The maximum atomic spin moment of CoPd4PtSi3 (Pm) was to be brought to 0.995 μB, within 0.006 μB, by choosing the share of Si replaced by Ge. Each run used PBEsol in Quantum ESPRESSO. Runs were possible only at 0, 33.3, 66.7 and 100 %.

A first calculation at 100 % returned 1.396 μB.

Since the opening run sat at the edge of the available settings and came out too high, only one direction was left to search. 33.3 % followed and returned 0.976 μB.

Since the results at 33.3 % and 100 % bracketed the target, 66.7 % was tried next and gave 1.006 μB.

No available setting satisfied the tolerance. The two neighbouring runs, 33.3 % and 66.7 %, enclosed 0.995 μB between them. The nearer result belonged to 66.7 % (1.006 μB), and linear interpolation indicated about 54 %.

The table below records every run from this study in the order it was carried out.

```
share replaced (%)  max. spin moment of an atom (μB)
100                                            1.396
33.3                                           0.976
66.7                                           1.006
```